**Memo: shear strain between [001] and [100] needed to reach a target mean nearest-neighbour distance for CuAg2Sn (Pmn2_1)**

This memo reports a search for the shear strain between [001] and [100] at which CuAg2Sn (Pmn2_1) has a mean nearest-neighbour distance of 2.76 Å, to within 0.01 Å. All runs use PBEsol in VASP. Only the following settings can be checked: 0, +2.25, +4.5 and +6.75 %.

Starting at +2.25 % yields 2.80 Å.

Since the value is too high and the direction is not yet known, a second run was made at 0 %. It gives 2.81 Å.

Going the other way, a run at +4.5 % gives 2.78 Å.

Drawing a straight line through the last two results puts the target near +7.5 %. At +6.75 %, the nearest setting available, the result is 2.76 Å.

The result meets the target (2.76 Å) within tolerance. Search complete.